# Finding a crystal with a chosen shear modulus among crystals of space group P4/mmm that contain selenium

Here we search among crystals. There are 13 crystals of space group P4/mmm that contain selenium to choose from. We want a shear modulus of 27.7 GPa (within 0.9 GPa). Each calculation uses UPET with PET-OMat-S and covers one candidate. Before we start, here is the formation energy of each candidate, taken from earlier calculations.

| candidate | formation energy (eV/atom) |
|---|---|
| Sn4Te2SeS | -0.306 |
| GaTlSeS | -0.236 |
| Sn3PbSe3S | -0.455 |
| GePbTeSe | -0.193 |
| K3BaSe2Br | -1.478 |
| Cd4Te2SeS | -0.327 |
| CdPbSe2 | -0.475 |
| AlPbAsSe | -0.158 |
| Zn3PtTeSe3 | -0.278 |
| Zn2TeSe | -0.253 |
| AlSnAsSe | -0.215 |
| CuGeTeSe | -0.046 |
| KLaSn2Se6 | -0.772 |

In earlier results for crystals of space group P4/mmm that contain selenium, formation energy and shear modulus mostly rise together. So we pick candidates by their formation energy.

The first candidate is Cd4Te2SeS. Its shear modulus comes out at 25.4 GPa.

Since the value is too low, a crystal with a higher formation energy is chosen next. This is GaTlSeS, with -0.236 eV/atom, and it gives 13.1 GPa.

With GaTlSeS, we got further from the target, not closer. The rule of thumb failed here. Other factors matter besides the formation energy. The search continues. With the result below the target, the search moved to AlPbAsSe, whose formation energy is higher at -0.158 eV/atom, and obtained 28.1 GPa.

This crystal meets the target, 27.7 GPa, and we stop after three runs.